**Tuning the minimum direct gap of SiC (zinc blende) by thickness of a hydrogen-capped film with (110) faces**

The question here is which thickness of a hydrogen-capped film with (110) faces gives SiC (zinc blende) a minimum direct gap of 2.067 eV, within 0.040 eV, and we settled it with r2SCAN+D4 calculations in VASP. We took structures that had already been relaxed with PBEsol. Calculations are available only at 6.2, 9.3, 12.3 and 15.4 Å, so the answer is limited to these settings.

A first calculation at 12.3 Å yields 2.192 eV.

As the result is too high and the direction is not yet known, a second run at 15.4 Å followed, giving 2.068 eV.

The result falls within the tolerance, so no further runs are needed. In total the search took two runs.